### Band gap of GaInSe2 (R3m) and the number of layers required for a given value

Which number of layers gives GaInSe2 (R3m) a band gap of 1.66 eV, to a tolerance of 0.05 eV? Runs with PBE+D3 in CP2K 2026.2 settle the question. The calculations start from structures relaxed beforehand with PBE+D3(BJ). The settings open to calculation are restricted to 1, 2, 3 and 4 layers.

Starting at 3 layers, one obtains 0.77 eV. The value falls short of the target. As one run does not reveal the direction, 4 layers is tried next, giving 0.60 eV. Since the last step made matters worse, the setting is moved the other way, to 2 layers, where the result is 1.04 eV. The last step went the right way but not far enough, so the next run is at 1 layer, further on. It gives 1.63 eV. The result meets the target within the tolerance, and the search stops here, after four runs.